This section describes how I searched 13 crystals that contain vanadium for a formation energy of −0.5685 eV/atom (within 0.0400 eV/atom), computing the formation energy for each candidate in turn with r2SCAN+D3(BJ) in VASP. Each candidate's volume per atom was already available from earlier calculations. I list them here.

| candidate | structure | volume per atom (Å³) |
|---|---|---|
| VSnSe2S2 | P3m1 | 21.983 |
| VWMoS6 | Cm | 17.464 |
| Zr2TiVS8 | P-3m1 | 20.463 |
| VPt2Te3Se3 | P3m1 | 22.891 |
| VS2 | R3m | 16.734 |
| VWMo2Te8 | Pm | 24.962 |
| HfTiVTe2S4 | Cm | 22.949 |
| VGe2Sb | P3m1 | 22.550 |
| VSnSe4 | P2/m | 23.304 |
| VSb2S6 | R3 | 22.525 |
| VWMo2S8 | Imm2 | 17.655 |
| VW3Se8 | Imm2 | 20.340 |
| VO4 | C2/c | 11.409 |

Among crystals that contain vanadium, a larger volume per atom has mostly gone with a higher formation energy in earlier results, and I chose candidates accordingly.

For the first candidate, VW3Se8, the calculation gives −0.6481 eV/atom. The value is below the target. Moving to a larger volume per atom, I calculated Zr2TiVS8, whose volume per atom is 20.463 Å³, and found −1.5413 eV/atom. The result for Zr2TiVS8 moved away from the target, contrary to the rule of thumb, so the volume per atom is clearly not the only factor. I continued the search from here. To raise the result, I turned to VWMo2Te8, which has a larger volume per atom of 24.962 Å³. Its result is −0.2598 eV/atom. Drawing a straight line through the two most recent results gives a volume per atom of roughly 23.878 Å³. I therefore calculated VSnSe4 (23.304 Å³), the nearest candidate left, and obtained −0.5617 eV/atom. This crystal is therefore the one I was looking for.